VASP calculations with r2SCAN guide the search. The target is a volume per atom of 14.180 Å³ for ZnCd2WN4 (Pc), within 0.020 Å³. We vary the biaxial strain in the (001) plane. We restrict the search to the settings we can compute, which are -1.5, -0.75, 0, +0.75 and +1.5 %.

We start at -1.5 %. The result is 14.086 Å³. Our current result is too low. Because stretching a crystal usually gives it more volume, we choose -0.75 % next. That run gives 14.182 Å³. We are within the tolerance now, and the search stops after two runs. The runs bracket the target. Interpolation places exactly 14.180 Å³ near -0.766 %.